The question is which of 8 films with (10-10) faces reaches a maximum atomic spin moment of 3.8 μB, within 0.1 μB. We answer it by calculating one candidate after the other with WC in FLEUR MaX-R8.1. We did not relax the structures with the same method: that step had already been done with PBEsol.

Earlier calculations give the following values of density of states near the Fermi level for the candidates.

| candidate | crystal structure | film | DOS within 0.2 eV of the Fermi level (states/eV per atom) |
|---|---|---|---|
| CrSb(10-10) | NiAs type | 13.7 Å | 0.51 |
| V3AsP2(10-10) | – | 8 Å, As at the surface | 0.93 |
| CrFe2(10-10) | – | 10 Å, Fe at the surface | 1.08 |
| V3P2S(10-10) | – | 8 Å, S at the surface | 0.98 |
| V3P2Se(10-10) | – | 8 Å, Se at the surface | 1.02 |
| MnBi(10-10) | NiAs type | 14.6 Å | 0.49 |
| NiPd(10-10) | – | 9 Å, Ni at the surface | 1.77 |
| MnSe(10-10) | NiAs type | 13.1 Å | 0.64 |

To choose the next candidate, we use a trend seen in earlier results for films with (10-10) faces: where the density of states near the Fermi level is higher, the maximum atomic spin moment is mostly smaller.

We begin with CrFe2(10-10), for which the calculation gives 2.3 μB. The value lies below the target. Moving to a lower density of states near the Fermi level, we calculate MnSe(10-10), whose density of states near the Fermi level is 0.64 states/eV per atom, and get 3.8 μB. This is the crystal we were looking for, and the search ends here after two runs.